Using SCAN in GPAW, we look for the pressure that brings the density of states near the Fermi level of La (bcc) to 2.671 states/eV per atom, with a tolerance of 0.008 states/eV per atom. The available settings are limited to 0, 1, 2 and 4 GPa.

At 0 GPa, the first calculation yields 2.714 states/eV per atom. The value from the first run, made at one end of the range of settings, is too high. The remaining candidates all lie on one side of it. Taking 2 GPa next, we get 2.635 states/eV per atom. From a straight line through the previous two runs, the estimate is about 1.1 GPa. The next run is at 1 GPa, as near to it as we can get, giving 2.673 states/eV per atom. This lies within the tolerance around the target of 2.671 states/eV per atom, and the search stops after three runs.